Which of the crystals that contain phosphorus has the wanted volume per atom

Question: which of 11 crystals that contain phosphorus has a volume per atom of 10.532 Å³, within 0.500 Å³? The volume per atom is calculated with GFN1-xTB in tblite, one candidate at a time. Known beforehand is the mean atomic mass of every candidate:

```
candidate	structure	mean atomic mass (u)
AlB3P2N2	R3m	18.67
Al3As2P	I-4m2	43.63
GaB3P2N2	P-6m2	24.01
Ga4SbAs4P	Cm	73.13
AlB3P2N2	P2_1/m	18.67
Al3InAs2P2	I2_12_12_1	50.94
Al3GaIn2P6	P-4m2	47.18
B3PN2	I-4m2	15.24
AlInAsP3	P3m1	51.61
Al3GaAs3P	R3m	50.80
AlGaIn2As2P2	Pm	67.27
```

Guide: among crystals that contain phosphorus, earlier results link a higher mean atomic mass with a larger volume per atom in most cases.

1. The search starts with Al3InAs2P2, which gives 22.519 Å³.
2. To lower the result, the next crystal has a lower mean atomic mass: B3PN2, 15.24 u, giving 7.797 Å³.
3. By a straight line through the last two points, the target lies near a mean atomic mass of 21.87 u. GaB3P2N2, with 24.01 u, comes closest and gives 13.538 Å³.
4. Too high, so next a crystal with a lower mean atomic mass: AlB3P2N2 (R3m), at 18.67 u. It gives 10.486 Å³.

The target of 10.532 Å³ is met by AlB3P2N2 (R3m), at 10.486 Å³.